Calculations with PBEsol in VASP are used to find at which strain along [001] under uniaxial stress the density of SrTe (rock salt) equals 4.979 g/cm³, within 0.006 g/cm³. Calculations are available only at -3, -2, -1 and 0 %.

A first run at -2 % yields 5.019 g/cm³.

So far the value is too high. It is known that stretching a crystal usually lowers its density, and this points to 0 % as the next setting. The calculation there gives 4.940 g/cm³.

On a straight line through the last two runs, the target falls at roughly -1.0 %. The next run is therefore at -1 %, which gives 4.979 g/cm³.

Since the value is now within the tolerance, no further runs are needed. The search took three runs in all.